The goal is to find the biaxial strain in the (0001) plane that brings the band gap of GaInP2 (P3m1) to 0.55 eV, with a tolerance of 0.01 eV. Each run is a PBEsol calculation in VASP. You can only run the calculation at the following settings: -1.6, -0.8, 0, +0.8 and +1.6 %.

At -1.6 %, the first calculation gives 0.70 eV. With -0.8 %, the next run gives 0.66 eV. This is the only direction left, because the first run used the last setting at one end of the range and its value was too high. The linear estimate from the last two runs is about +1.40 %. Of the available settings, +1.6 % is nearest. It gives 0.49 eV. A linear estimate based on the last two runs points to about +0.75 %. We take the nearest available setting, +0.8 %, which gives 0.55 eV. This is within the tolerance, so the search ends here.

For reference, the following table collects every run from this section in the order they were done.

| strain (%) | band gap (eV) |
|---|---|
| -1.6 | 0.70 |
| -0.8 | 0.66 |
| 1.6 | 0.49 |
| 0.8 | 0.55 |